Selecting from crystals that contain arsenic by elastic constant C44

PET-OMAD-S calculations in UPET 0.3.1, one candidate at a time, are used to find which of 12 crystals that contain arsenic has an elastic constant C44 of 51 GPa to within 1 GPa.

Each candidate's volume per atom is already known from earlier calculations, as listed below.

```
candidate     structure  volume per atom (Å³)
YAsO4          I4_1/amd                13.199
Al2AsP            P-4m2                21.625
Al8SbAsP6           R3m                21.667
AlGa2As2P         I-4m2                21.882
YCuAsP           P4/nmm                17.184
NaSnAs           P6_3mc                26.836
Ga5AsP4             R3m                20.599
Al5InAsP5            R3                21.587
Al3Ga5Sb3As5       P3m1                24.942
In4AsP3             R3m                26.094
Al2InSbAs2        I-4m2                26.634
Al4As3P             R3m                22.253
```

The choice of candidates follows a trend seen earlier for crystals that contain arsenic. Those with a larger volume per atom mostly have a lower elastic constant C44.

The search starts at Al4As3P, which gives an elastic constant C44 of 33 GPa. The result is too low. Moving to a smaller volume per atom, YCuAsP at 17.184 Å³ gives 50 GPa. The result is close enough to 51 GPa, and the search ends with this crystal.